The task is to find, among 11 crystals that contain scandium, a crystal with a minimum direct gap of 1.219 eV to within 0.100 eV. Each candidate is calculated in turn with PBEsol in VASP 6.6.1.

The mean nearest-neighbour distance of each candidate is known from earlier calculations and is listed in the following table.

```
candidate   structure  mean nearest-neighbour distance (Å)
Sc3AlInN5        Imm2                               2.1635
YScTa2O8           C2                               1.9572
YSc2AlInN5       Imm2                               2.1928
Sc2Al3BN6          Cm                               1.8100
Sc4ZnCdSe8         C2                               2.5188
Y3ScAl2N6        Pmmm                               2.2740
ScGa3Cu4O8      P-3m1                               1.8831
LaScAl2O6         R32                               1.9582
NaScTi2O6       Fm-3m                               2.0588
Sc2GaInN4        C2/m                               2.1951
ScAgSe2         P-3m1                               2.7287
```

Previous results for crystals that contain scandium suggest that their minimum direct gap mostly falls as the mean nearest-neighbour distance rises, being smaller where the mean nearest-neighbour distance is larger. This relation guided which candidates were tried.

The first calculation, for YSc2AlInN5, yields 0.850 eV. Since the result lies below the target, we turn to a crystal with a smaller mean nearest-neighbour distance, namely NaScTi2O6 (2.0588 Å), which yields 1.185 eV. This crystal therefore meets the target of 1.219 eV, which completes the search after two runs.